Using PBEsol in GPAW 26.7.0, the biaxial strain in the (001) plane is varied until the in-plane stress of Pd3Pt3Si2Ge (Amm2) lies within 0.300 GPa of -1.251 GPa. Only the settings -2.4, -1.2, +1.2 and +2.4 % were available for the runs.

With the setting at +1.2 %, the first result is 1.445 GPa. With the value too high, the choice of the next setting follows from the fact that more stretching needs more tensile stress. It is -1.2 %, with a result of -1.165 GPa. This is within the tolerance, and the search ends after two runs.